The search covers 13 crystals of space group P3m1 that contain tin. Elastic constant C44 is calculated successively with PET-OMat-S in UPET 0.3.1 until a value within 4 GPa of 42 GPa is found.

Earlier calculations give the following mean nearest-neighbour distance for each candidate.

```
candidate	mean nearest-neighbour distance (Å)
Si3Sn2C5	1.962
InAgSn	2.983
Ni7Pd2Sn3	2.547
Si2SnC3	1.927
Si4GeSn	2.406
NiAg2Sn	2.688
CuAuSnBi	2.731
Si2GeSn2Pb	2.670
Si6Ge5Sn	2.435
Si3SnC4	1.917
CoCuPdSn	2.466
Li18Si3Sn5	2.680
TiCo6Si3Sn3	2.466
```

Among crystals of space group P3m1 that contain tin, a larger mean nearest-neighbour distance has mostly gone with a lower elastic constant C44 in earlier results, and the search uses this.

First calculated: InAgSn, with an elastic constant C44 of 13 GPa. Since the value is below the target, CuAuSnBi is chosen for its smaller mean nearest-neighbour distance (2.731 Å). Result: 18 GPa. Below target. A candidate with a smaller mean nearest-neighbour distance is taken: Ni7Pd2Sn3, mean nearest-neighbour distance = 2.547 Å, giving 17 GPa. The result for Ni7Pd2Sn3 moved away from the target, contrary to the rule of thumb. Mean nearest-neighbour distance is therefore not the only factor. Since the value is below the target, Si4GeSn is chosen for its smaller mean nearest-neighbour distance (2.406 Å). Result: 41 GPa. This crystal fits the search, which ends after four runs.